Target: band gap of GaAlN2 (Pmn2_1) equal to 2.861 eV within 0.010 eV, varying pressure. Method PBE, code GPAW. There are no runs outside 0, 2, 4 and 6 GPa, so intermediate settings cannot be checked.

The initial calculation at 2 GPa gives 2.721 eV. Below the target, and one run cannot tell which way to move. At 0 GPa: 2.647 eV. The last two runs, joined by a straight line, reach the target at roughly 5.8 GPa. At 6 GPa, the nearest possible setting, the result is 2.860 eV. That meets the target: 6 GPa gives 2.860 eV, after three runs.